Which biaxial strain in the (111) plane gives BP (zinc blende) a band gap of 2.08 eV, within 0.01 eV? Calculations with GFN1-xTB in tblite 0.8.0 settle this. We pick the answer from -3.6, -2.4, -1.2 and 0 %, because those are the only settings we can run.

At −2.4 %, the first calculation yields 1.91 eV. The value is too low. With only one run we cannot tell the direction, so a second run at 0 % follows and gives 2.08 eV. That is close enough to the target of 2.08 eV, and the search ends.